### Screening crystals that contain aluminium by minimum direct gap

Search over 12 crystals that contain aluminium for a minimum direct gap of 2.121 eV, within 0.200 eV. One HSEsol calculation per candidate, run in VASP 6.6.1. The crystal structures had been relaxed with PBEsol before these calculations.

Each candidate's mean atomic mass is known in advance, as follows:

```
candidate	structure	mean atomic mass (u)
La2ScAlO6	P4/mmm	44.58
AlGa2As3	Imm2	65.20
AlInCu2O4	P-3m1	41.61
AlGa7As6P2	R3	64.16
AlBP2	P-4m2	24.93
AlN	NiAs type	20.49
AlBiO3	R3c	56.79
AlIn3P4	P3m1	61.92
ScAl3O6	P-3m1	22.19
Al3Ga2As3P2	Imm2	50.71
Al5As2P3	Imm2	37.77
Al6InAs2P5	Imm2	41.53
```

For crystals that contain aluminium, earlier results link mean atomic mass and minimum direct gap: where the mean atomic mass is higher, the minimum direct gap is mostly smaller. This sets the order of the search.

AlGa7As6P2 is calculated first and gives 0.246 eV. Too low. Al3Ga2As3P2, whose mean atomic mass is 50.71 u, is lower in mean atomic mass and gives 2.044 eV. This crystal meets the target within the tolerance. The search stops here.